Problem: which of 11 crystals that contain selenium has a Young's modulus of 40.74 GPa within 1.00 GPa? The Young's modulus is calculated one candidate at a time with PET-OMat-S+D3(BJ) in UPET 0.3.1. The table lists the volume per atom of each candidate as obtained in earlier calculations.

| candidate | volume per atom (Å³) |
|---|---|
| ZnCdHgSe3 (P3m1) | 26.887 |
| WMoSe3S (Cm) | 19.307 |
| Al4TeSeS2 (P3m1) | 24.122 |
| Sb4As4Te6Se5S (P-1) | 26.745 |
| Mn3HgSeS3 (Pm) | 23.183 |
| TiSn2Se5S (P3m1) | 23.679 |
| ScSb3Te4Se2 (R3m) | 29.205 |
| In2TeSe (P3m1) | 32.160 |
| Hf3Se5S (P31m) | 23.890 |
| Ga2TeSe (P6_3mc) | 27.248 |
| ZrHf3Se3S5 (Cm) | 22.754 |

For crystals that contain selenium, earlier results indicate that the Young's modulus is mostly lower where the volume per atom is larger. The search uses this as a guide.

Run 1: ZnCdHgSe3, 44.95 GPa.

Since the value lies above the target, Ga2TeSe is chosen for its larger volume per atom of 27.248 Å³. It yields 41.30 GPa.

The tolerance is met, and this crystal is the one looked for. The search took two runs.